Target: a longitudinal speed of sound of 4.998 km/s, within 0.200 km/s. The candidates are 17 crystals of space group Pm-3m. Their longitudinal speed of sound is calculated one by one with LDA in Quantum ESPRESSO. Each candidate already has a calculated volume per atom. The values are as follows.

```
candidate  volume per atom (Å³)
YPb3S4                     23.9
SrPb3S4                    25.1
Ba3CdF8                    17.0
Hf4C3N                     11.8
SrSn3Te4                   31.5
La4As3P                    27.5
Ba3CdO4                    18.7
La4AsP3                    26.6
Li4I3Br                    23.2
La4PTe3                    30.6
La4SbAs3                   29.2
Ti3CdC                     14.3
Ti4C3N                      9.5
La4Sb3As                   31.6
Li4H3I                     14.9
LaB6                        9.9
BaMg3O4                    13.3
```

Earlier results cover crystals of space group Pm-3m. In them, a lower longitudinal speed of sound usually accompanies a larger volume per atom. That trend guides which candidate comes next.

1. The opening candidate is Ti4C3N, with a result of 10.524 km/s.
2. That is too high. The next candidate has a larger volume per atom. It is SrSn3Te4, with a volume per atom of 31.5 Å³. It gives 3.615 km/s.
3. The last two results suggest, on a straight line, a volume per atom of about 27.1 Å³. The nearest candidate still open is La4As3P (27.5 Å³). Its result is 4.724 km/s.
4. A straight line through the last two results puts the target at a volume per atom of about 26.5 Å³. Of the remaining candidates, La4AsP3 comes nearest, at 26.6 Å³. It gives 5.022 km/s.

It matches the target of 4.998 km/s. The search stops after four runs.